Crystals that contain indium with a chosen minimum direct gap

Target: a minimum direct gap of 2.183 eV, within 0.070 eV. Candidates: 13 crystals that contain indium. Method: r2SCAN in VASP, one calculation at a time. Structures: relaxed first with PBEsol, a separate method.

Candidates and their known mean atomic mass:

| candidate | mean atomic mass (u) |
|---|---|
| InBPN (R3m) | 42.65 |
| Ga4InSb2As3 (Cm) | 86.20 |
| Al3In2As5 (I-4m2) | 68.52 |
| In2AsP (P-4m2) | 83.88 |
| GaIn2As3 (Cc) | 87.35 |
| Sc6GaInN8 (C2/m) | 35.40 |
| YInN2 (Cm) | 57.94 |
| AlIn2Sb2As (I-4m2) | 95.84 |
| AlIn4AsP4 (Imm2) | 68.51 |
| Al2GaInN4 (I-42m) | 36.82 |
| Al4In3As4P3 (R3m) | 60.36 |
| Sc4In3N7 (Cm) | 44.45 |
| Al3GaInP5 (Imm2) | 42.04 |

Earlier results for crystals that contain indium show a trend. Those with a higher mean atomic mass mostly have a smaller minimum direct gap. This guides the choice.

First candidate: AlIn2Sb2As, giving 0.515 eV. The result is below the target. So the next pick is Sc4In3N7, with a lower mean atomic mass of 44.45 u. It gives 2.165 eV. That is close enough to 2.183 eV. This crystal is the answer.